The aim is to identify, among 11 crystals of space group Cmmm, one whose volume per atom equals 81.226 Å³ within 0.800 Å³. Each candidate is calculated separately in VASP using PBEsol. For all candidates, the mean atomic mass is available in advance, as shown below.

```json
[
  {"candidate": "Ti3RuO8", "mean atomic mass (u)": 31.06},
  {"candidate": "TiMo", "mean atomic mass (u)": 71.91},
  {"candidate": "AlNi4Bi", "mean atomic mass (u)": 78.46},
  {"candidate": "LaAl2Cu3", "mean atomic mass (u)": 63.92},
  {"candidate": "Ga2SbP3", "mean atomic mass (u)": 59.02},
  {"candidate": "Ba", "mean atomic mass (u)": 137.33},
  {"candidate": "Tl2BiN3", "mean atomic mass (u)": 109.96},
  {"candidate": "TaPt2N3", "mean atomic mass (u)": 102.19},
  {"candidate": "Te", "mean atomic mass (u)": 127.60},
  {"candidate": "WC", "mean atomic mass (u)": 97.93},
  {"candidate": "BaBe2Te3", "mean atomic mass (u)": 89.69}
]
```

The search is guided by earlier results for crystals of space group Cmmm: in these, a higher mean atomic mass is mostly accompanied by a larger volume per atom. Calculated first, Ti3RuO8 gives a volume per atom of 10.394 Å³. With the value too low, Ba is chosen next for its higher mean atomic mass of 137.33 u. The calculation returns 81.348 Å³. The result is within the tolerance, and the search ends with this crystal.